## Crystals that contain tin: selection by Young's modulus

Calculations with PBEsol in the unnamed code are made for one candidate at a time to find which of 12 crystals that contain tin has a Young's modulus of 490.05 GPa to within 20.00 GPa. For each candidate, the mean nearest-neighbour distance from earlier calculations is as follows.

| candidate | structure | mean nearest-neighbour distance (Å) |
|---|---|---|
| Si2SnC | P31m | 2.0059 |
| SnC7 | P-43m | 1.7045 |
| SiSn | C2/m | 2.4729 |
| Li2WSnO6 | P4/m | 2.0016 |
| Sn4Te3Se | R3m | 2.9749 |
| Al2SnO5 | Cmcm | 1.8855 |
| Mg2Zn2SiSnO8 | Imm2 | 1.8751 |
| ZrTiSnPbO6 | R3m | 2.0304 |
| CuAg5Sn6 | R-3 | 2.7230 |
| ZrSn3Te8 | R-3m | 2.9165 |
| Si3Ge2SnN8 | C2/m | 1.8564 |
| Si5Sn2C | Cmm2 | 2.2002 |

Guiding rule, from earlier results for crystals that contain tin: the mean nearest-neighbour distance and the Young's modulus mostly move in opposite directions, so a larger mean nearest-neighbour distance points to a lower Young's modulus.

The search begins with Mg2Zn2SiSnO8, for which the result is 165.30 GPa. Since the result is below target, SnC7 is chosen for its smaller mean nearest-neighbour distance of 1.7045 Å. It gives 494.14 GPa. This crystal meets the target, and no further candidates need to be checked.